Among 10 films with (11-20) faces that contain antimony, we look for one with a work function of 4.56 eV within 0.02 eV, calculating the work function with PBE in GPAW 26.7.0 for one candidate at a time. For each candidate, the mean nearest-neighbour distance is already known from earlier calculations:

```
candidate          crystal structure   film  mean nearest-neighbour distance (Å)
In2SbP(11-20)                   R-3m  4.0 Å                                 2.64
BaPtSb(11-20)                  P-6m2  4.6 Å                                 2.85
CrSb(11-20)                NiAs type  8.0 Å                                 2.69
AuSbTe2(11-20)                   R3m  6.2 Å                                 2.80
InCuAuSb(11-20)                 P3m1  6.5 Å                                 2.66
AuGe2SbTe5(11-20)               P3m1  8.5 Å                                 2.76
InSb2P3(11-20)                 P-6m2  4.7 Å                                 2.59
B2SbP(11-20)                    P3m1  5.2 Å                                 1.99
Mn2BiSb(11-20)                 P-6m2  8.4 Å                                 2.74
HgSbTe2(11-20)                 P-6m2  7.7 Å                                 2.89
```

Earlier results for films with (11-20) faces that contain antimony show that those with a larger mean nearest-neighbour distance mostly have a smaller work function. This guides the choice of candidates. For the first candidate, HgSbTe2(11-20), the calculation yields 4.51 eV. To bring the result up, we take a crystal with a smaller mean nearest-neighbour distance, namely BaPtSb(11-20) at 2.85 Å. Its result is 3.51 eV. Contrary to the rule of thumb, BaPtSb(11-20) takes the result further from the target, which shows that the mean nearest-neighbour distance is not all that counts. We continue with B2SbP(11-20), whose mean nearest-neighbour distance is smaller at 1.99 Å, because the last result is too low. This yields 5.36 eV. To bring the result down, we take a crystal with a larger mean nearest-neighbour distance, namely InSb2P3(11-20) at 2.59 Å. Its result is 4.66 eV. The last two results, joined by a straight line, point to a mean nearest-neighbour distance of about 2.68 Å. Among the candidates left, CrSb(11-20) with 2.69 Å is nearest, and its result is 4.57 eV. With this value within the tolerance, the search has found its crystal after five runs.